Finding the biaxial strain in the (0001) plane that gives RbAuC2N2 (R-3) a wanted minimum direct gap

At which biaxial strain in the (0001) plane does the minimum direct gap of RbAuC2N2 (R-3) reach 3.270 eV, within 0.010 eV? This is answered with PBE calculations in VASP 6.6.1. The calculations are limited to -1.6, -0.8, 0, +0.8 and +1.6 %, and no other settings are possible.

A first calculation at 0 % gives 3.375 eV. The value is above the target. With a single point the direction is not yet known, so we try -1.6 % next and get 3.272 eV. Since this lies within the tolerance, the setting is accepted and the search ends.